**Searching crystals of two elements for a target elastic constant C11**

This search goes through 13 crystals of two elements until one reaches an elastic constant C11 of 108.7 GPa within 7.0 GPa. Calculations use LDA in SIESTA, one candidate at a time.

The mean nearest-neighbour distance of each candidate is known from earlier calculations:

| candidate | structure | mean nearest-neighbour distance (Å) |
|---|---|---|
| SnS2 | P6_3mc | 2.5857 |
| ZrC | zinc blende | 2.1727 |
| TaPd | P4/nmm | 2.6633 |
| WS2 | P6_3/mmc | 2.3945 |
| HfS | WC type | 2.5622 |
| AuPd | P4/mmm | 2.7649 |
| MgTe | rock salt | 2.9432 |
| SnS | rock salt | 2.8595 |
| AlAu | R-3m | 2.6782 |
| HfCu | CsCl type | 2.7272 |
| GaP | wurtzite | 2.3439 |
| ZnO | rock salt | 2.1089 |
| BAs | zinc blende | 2.0652 |

Earlier results for crystals of two elements show that those with a larger mean nearest-neighbour distance mostly have a lower elastic constant C11. This guides the choice of the next candidate.

The search begins with HfCu, whose elastic constant C11 is 193.0 GPa. Too high. The next candidate, MgTe, has a larger mean nearest-neighbour distance of 2.9432 Å and gives 112.6 GPa. With this result, the sought crystal is found and the search is complete.